The task is to find the strain along [1-100] under uniaxial stress at which the volume per atom of HgSe (P3_221) reaches 29.210 Å³, within 0.020 Å³. HSE06 calculations in the unnamed plane-wave code provide the answer. The available runs cover -2.25, -1.5, -0.75 and 0 % and no settings in between.

A first calculation at 0 % returns 29.469 Å³. The current result is too high, and stretching a crystal usually gives it more volume. The search therefore tries −1.5 % next and obtains 29.204 Å³.

This meets the target: −1.5 % gives 29.204 Å³, after two runs. Interpolating the results gives about −1.466 % for exactly 29.210 Å³.